# A search of films with (010) faces by ionisation energy

Among 13 films with (010) faces, I searched for one with an ionisation energy of 7.6 eV, within 0.1 eV. The calculations used PBE in CP2K, one candidate per run. The geometries come from an earlier relaxation with PBEsol. That is not the method behind the values here.

From earlier calculations we have the band gap for each candidate:

```
candidate        crystal structure                               film  band gap (eV)
AlGa2As3(010)                 Imm2                             12.1 Å            0.9
AlGaIn3As5(010)                 Cm                              6.3 Å            0.4
Pb2Bi2Te5(010)                  Cm                              6.3 Å            1.0
PdPtSe4(010)                P2_1/c                              5.9 Å            1.0
Al5As3P2(010)                   Cm                              4.0 Å            2.1
ScGe2SbTe5(010)                 Cm                              5.9 Å            1.0
GaInN2(010)                 Pmc2_1                             11.7 Å            0.6
Si2Ge2Cl(010)                    –  13 Å, H-capped, Cl at the surface            0.4
Ga2AsP(010)                     Cm                              5.9 Å            1.0
YTaO4(010)                    P2/c                             10.8 Å            4.2
AlInCu2O4(010)                C2/m                              6.1 Å            0.4
TaAlO4(010)                   C2/c                             10.0 Å            3.2
AlGa2N3(010)                  Imm2                              9.5 Å            2.1
```

I went by a trend seen in earlier results for films with (010) faces. Those with a larger band gap mostly have a higher ionisation energy. I started with Si2Ge2Cl(010), which gives 5.7 eV. The value is too low. Next came TaAlO4(010), with a larger band gap of 3.2 eV. That gives 7.0 eV. This falls short. YTaO4(010) has a larger band gap, 4.2 eV, so I tried it next. It gives 7.6 eV. This is the one. The search among the crystals stops here.